This section looks for a minimum direct gap of 0.99 eV, within 0.10 eV, among 11 crystals that contain germanium. We compute the minimum direct gap of each candidate separately, with LDA in GPAW.

The table below gives the mean nearest-neighbour distance of every candidate. These values come from earlier calculations.

\begin{tabular}{lrr}
\hline
candidate & structure & mean nearest-neighbour distance (Å) \\
\hline
Si3Ge & Pmn2\_1 & 2.3486 \\
K2WGeF12 & Cmmm & 1.8950 \\
ScTaGe2O6 & Fm-3m & 2.1166 \\
ZrGeO4 & I4\_1/a & 1.8348 \\
ZrTiGe2O6 & Fm-3m & 2.0897 \\
Si4GeSn & Imm2 & 2.4062 \\
Hg2GeSe4 & I-4 & 2.4537 \\
SiGeP2 & P3m1 & 2.2828 \\
YTaGe2O6 & Fm-3m & 2.1485 \\
Ba2GeO4 & I4/mmm & 2.1384 \\
Si3Ge & P-3m1 & 2.3541 \\
\hline
\end{tabular}

Earlier work on crystals that contain germanium shows a trend. A larger mean nearest-neighbour distance mostly comes with a smaller minimum direct gap. The next candidate is chosen with this in mind.

1. We start with K2WGeF12. The calculated minimum direct gap is 1.87 eV.
2. This lies above the target. We therefore try ZrTiGe2O6, whose mean nearest-neighbour distance is larger, at 2.0897 Å. Its result is 1.75 eV.
3. The value exceeds the target. A larger mean nearest-neighbour distance is called for. SiGeP2 has 2.2828 Å and gives 1.01 eV.

The crystal matches the target within the tolerance. The search ends.